This search aims to find the share of S replaced by Se at which Rb4MoS4 (P-43m) attains a mean nearest-neighbour distance of 2.9080 Å, to within 0.0060 Å, using PBE calculations in VASP 6.6.1. Because the runs could be performed only at 0, 25, 50, 75 and 100 %, the search for the wanted value is restricted to these settings.

The first run, at 50 %, gives 2.8428 Å. This is too low, and a single run does not show which way to go, so a second run is made at 25 %. It gives 2.8173 Å. Since the last change took the result further from the target, we try 75 % on the other side and obtain 2.8667 Å.

The previous step moved toward the target without reaching it, so we continue to 100 %, which yields 2.9092 Å. After four runs, the setting 100 % gives 2.9092 Å, which meets the target of 2.9080 Å. An interpolation between the runs places an exact value of 2.9080 Å at roughly 99.3 %.